**Which of the crystals with the Heusler structure that contain silicon has the required net spin moment per atom?**

The task is to find, among 10 crystals with the Heusler structure that contain silicon, a crystal whose net spin moment per atom is 0.65 μB within 0.03 μB. Each candidate is calculated in turn with PBEsol, using VASP. We begin with the density of states near the Fermi level of each candidate, known from previous calculations and set out below.

```
candidate  DOS within 0.2 eV of the Fermi level (states/eV per atom)
MnGa2Si                                                          0.8
MnRh2Si                                                          0.5
MnMo2Si                                                          1.0
Fe2ReSi                                                          0.8
MnRu2Si                                                          0.6
MnFe2Si                                                          1.0
Co2WSi                                                           1.4
VFe2Si                                                           0.9
MnW2Si                                                           1.0
Ru2ReSi                                                          1.4
```

For crystals with the Heusler structure that contain silicon, earlier results indicate that the net spin moment per atom is mostly smaller where the density of states near the Fermi level is higher. We let this steer the search.

We begin with MnMo2Si, and its net spin moment per atom is found to be 0.38 μB. Since the value is too low, we choose Fe2ReSi, with a lower density of states near the Fermi level of 0.8 states/eV per atom, and obtain 0.65 μB. This is the crystal we were looking for, so the search ends here.